AgCl (rock salt): finding the right strain along [001] under uniaxial stress for a target volume per atom

Take AgCl (rock salt). Which strain along [001] under uniaxial stress gives it a volume per atom of 22.029 Å³, to within 0.006 Å³? We'll find out by running PBE in Quantum ESPRESSO. Runs are possible at -1.6, -0.8, 0, +0.8 and +1.6 %. That's the full list.

At 0 %, the result is 22.077 Å³. That's our starting point. Our value is too high. Because stretching a crystal usually gives it more volume, the next step is -1.6 %. It gives 22.029 Å³. 22.029 Å³ at -1.6 %. That's close enough to 22.029 Å³, and we stop after two runs.